We look for a crystal among 12 crystals that contain indium whose minimum direct gap is 1.00 eV, to within 0.07 eV. Each candidate is calculated in turn with SCAN, using VASP 6.6.1. The geometries were taken from an earlier relaxation with PBE. The mean atomic mass of each candidate is already known and is listed in the following table.

| candidate | structure | mean atomic mass (u) |
|---|---|---|
| ScInN2 | P4/mmm | 47 |
| Al2InSb3 | P3m1 | 89 |
| Y2Sc3InN6 | Cm | 43 |
| CsHf2InO6 | P4/mmm | 70 |
| Al2InAs3 | P3m1 | 66 |
| GaInN2 | R3m | 53 |
| AlGa3In4N8 | Pm | 50 |
| In2CdO4 | spinel | 58 |
| ScZnInC2 | P-4m2 | 50 |
| GaInO3 | R32 | 47 |
| GaInO3 | P6_3/mmc | 47 |
| AlGaIn2As4 | Pmm2 | 78 |

Earlier results for crystals that contain indium show that those with a higher mean atomic mass mostly have a smaller minimum direct gap. This guides the choice of the next candidate.

The search begins with In2CdO4. Its calculated minimum direct gap is 1.35 eV. To bring the value down, we go to a higher mean atomic mass. The candidate Al2InAs3, at 66 u, gives 1.01 eV. This crystal therefore meets the requirement, which completes the search.